The goal is a volume per atom of 10.870 Å³ for InBO3 (R-3c), give or take 0.007 Å³. The question is what biaxial strain in the (0001) plane gets there. We use PBE calculations in SIESTA to find out. Runs were possible at a fixed set of settings only. These were -1.5, -1, -0.5 and 0 %.

A first calculation at 0 % gives 10.999 Å³. The search tries -1 % next and gets 10.911 Å³. The reason for this choice is simple. The value was too high, and stretching a crystal usually gives it more volume. A linear estimate from the last two results points to about -1.47 %. We run the closest setting, -1.5 %, and get 10.867 Å³. The target is reached, and the search ends after three runs.